Target: a volume per atom of 9.40 Å³ for GeO2 (rutile), within 0.04 Å³. The pressure is varied, and each run is calculated with PBE in the unnamed code. The available settings are limited to 0, 5, 10 and 15 GPa.

We start at 10 GPa and obtain 9.32 Å³.
As the value is too low and pressure lowers the volume per atom, the next run uses 0 GPa. The result is 9.75 Å³.
The target lies between the results at 0 GPa and 10 GPa, so 5 GPa is tried next. It gives 9.52 Å³.
With the target of 9.40 Å³ falling between the results for the neighbouring settings 5 GPa and 10 GPa, and neither within tolerance, the search ends without a match. The best available setting is 10 GPa, giving 9.32 Å³. The target would be reached at about 8.0 GPa on a straight line between the two.